Using GPAW with PBE, we search for the thickness of a hydrogen-capped film with (110) faces that brings the ionisation energy of SiGe (zinc blende) to 4.62 eV within 0.01 eV. Calculations are available only at 6, 7.9, 9.9 and 11.9 Å.

A first calculation at 11.9 Å returns 4.51 eV. The opening run at the edge of the range produced a value that is too low. With one side excluded, the search continues at 9.9 Å, which yields 4.55 eV. The step was too small, though correctly directed. The next run, at 7.9 Å, gives 4.62 eV. This lies within the tolerance, and the search ends after three runs.